Finding a target band gap among crystals that contain magnesium

This section records a search among 12 crystals that contain magnesium for one with a band gap of 3.007 eV, within 0.200 eV. Each candidate was calculated in turn with LAK in VASP. I had relaxed the crystal structures with PBEsol before these calculations.

The mean atomic mass of each candidate is already known and is listed below.

| candidate | structure | mean atomic mass (u) |
|---|---|---|
| MgWO4 | Cmcm | 45.4 |
| MgSc2O4 | I4/mmm | 25.5 |
| Mg2GeSnO6 | R3 | 33.6 |
| KNa3Mg4Sb4 | I4mm | 57.7 |
| MgIn2Sb | Cm | 93.9 |
| MgSnB2O6 | R-3 | 26.1 |
| LiMg2Cd3O8 | R3m | 37.2 |
| MgSb2 | Amm2 | 89.3 |
| CaMg2Sb2 | P-3m1 | 66.4 |
| Mg2ZnCd3O6 | Cm | 45.6 |
| Mg3TeSeS | Imm2 | 51.9 |
| Mg2Zn3SeS4 | R3m | 45.2 |

I relied on a trend seen in earlier results for crystals that contain magnesium: where the mean atomic mass is higher, the band gap mostly falls.

The first candidate is LiMg2Cd3O8, and its band gap comes out as 0.000 eV. Since the result is too low, the next candidate has a lower mean atomic mass. I chose MgSc2O4 (25.5 u), which gives 3.049 eV. This crystal is the one I was looking for.